This section finds the biaxial strain in the (110) plane giving BaSnO3 (cubic perovskite) a strain normal to the plane of −0.66 %, within 0.10 %, using PBEsol calculations in SIESTA. The permitted settings are -2.4, -1.2, +1.2 and +2.4 %. No other values can be requested.

The first run, at −1.2 %, gives 0.71 %. Value so far: too high. Physically, a crystal that is stretched in a plane usually gets thinner across it. The search therefore moves to +2.4 %, with the result −1.24 %. A straight line through the last two runs reaches the target at about +1.3 %. The nearest available setting is +1.2 %, which gives −0.65 %. This is within the tolerance, and the search ends.